Using PBE in SIESTA 5.4.2, we look for the biaxial strain in the (0001) plane at which ZrHfTi2N4 (R3m) reaches a volume per atom of 10.853 Å³, allowing a deviation of 0.020 Å³. The calculations can only be run at the following settings: 0, +1, +2 and +3 %.

A first calculation at +1 % yields 10.994 Å³.
Our current result is too high. We know from physics that stretching a crystal usually gives it more volume. This points to 0 % as the next setting, and the calculation gives 10.859 Å³.
This agrees with the target within the tolerance, which concludes the search.